Among 13 crystals of space group P-3m1, we seek one whose elastic constant C13 is 44.96 GPa, to within 5.00 GPa. Each candidate is calculated in turn with PET-OMAD-S, using UPET. For each candidate, the formation energy has already been calculated. The table gives these values.

\begin{tabular}{lr}
\hline
candidate & formation energy (eV/atom) \\
\hline
Ti3WN4 & -1.378 \\
Y2GaN3 & -1.240 \\
ZnSn2Se3 & -0.419 \\
Hf2TaC3 & -0.953 \\
Lu2Mg9Sc & 0.009 \\
YNbBe2Ge2 & -0.538 \\
YScInN3 & -1.240 \\
TiTaN2 & -1.429 \\
CaAl2Si2 & -0.303 \\
La3C2I & -0.409 \\
CdPb2SeS2 & -0.527 \\
Sc2InN3 & -1.320 \\
Cd2SnS3 & -0.515 \\
\hline
\end{tabular}

For crystals of space group P-3m1, earlier results indicate that the elastic constant C13 is mostly lower where the formation energy is higher. The choice of candidate is guided accordingly.

The first candidate is Cd2SnS3. Its elastic constant C13 comes out as 54.17 GPa.

Too high a value calls for a higher formation energy. The next candidate is ZnSn2Se3, at −0.419 eV/atom, and it yields 47.30 GPa.

This crystal is therefore the one sought, and the search ends here.